Band gap of AlGa2InO6 (R3) as a function of biaxial strain in the (0001) plane

I wanted to know at which biaxial strain in the (0001) plane the band gap of AlGa2InO6 (R3) reaches 2.89 eV, within 0.02 eV. I answered this with calculations using PBE+D3 in GPAW. All calculations start from structures that I relaxed earlier with PBEsol. Only the settings -4.5, -3, -1.5 and 0 % are open to calculation here.

At -4.5 %, the first run gives 3.01 eV. My first run used a setting at one end of the range, and its value came out too high. That leaves only the settings on one side, so I ran -3 % next. It gives 2.97 eV.

Drawing a straight line through the last two points puts the target at about 0.0 %. At 0 %, the closest available setting, the result is 2.70 eV. A straight line through the two latest runs points to about -2.1 %. The nearest available setting is -1.5 %, where I obtained 2.88 eV. With this result the search is finished, after four runs in total.

All runs are collected in the following table in the order in which they were carried out.

| strain (%) | band gap (eV) |
|---|---|
| -4.5 | 3.01 |
| -3 | 2.97 |
| 0 | 2.70 |
| -1.5 | 2.88 |